The volume per atom of 12 crystals that contain oxygen is calculated one candidate at a time, with RPBE in GPAW, until one comes within 0.5 Å³ of 15.0 Å³.

The mean atomic mass of each candidate is already known and is listed below.

| candidate | structure | mean atomic mass (u) |
|---|---|---|
| BeO | zinc blende | 12.5 |
| SnSiO4 | F-43m | 35.1 |
| Ba2SnPbO6 | Fm-3m | 69.7 |
| Mg2ZnO3 | P-3m1 | 27.0 |
| BaSnO3 | cubic perovskite | 60.8 |
| Ba2TiSnO6 | Fm-3m | 53.7 |
| CeO2 | fluorite | 57.4 |
| TiSiO4 | F-43m | 23.3 |
| MgTiO3 | cubic perovskite | 24.0 |
| LaNbO4 | P-4m2 | 49.3 |
| AlInCu2O4 | P-3m1 | 41.6 |
| TiSiO4 | Cmmm | 23.3 |

Previous results for crystals that contain oxygen show mean atomic mass and volume per atom rising together in most cases, those with a higher mean atomic mass having a larger volume per atom. This was used to direct the search.

The first calculation, for Mg2ZnO3, yields a volume per atom of 10.1 Å³. Since the result is too low, LaNbO4 is chosen next for its higher mean atomic mass of 49.3 u. Its calculated value is 13.2 Å³. A straight line through the last two results puts the target at a mean atomic mass of about 62.2 u. Of the remaining candidates, BaSnO3 comes nearest, with 60.8 u, and gives 15.0 Å³. This crystal is therefore the one sought.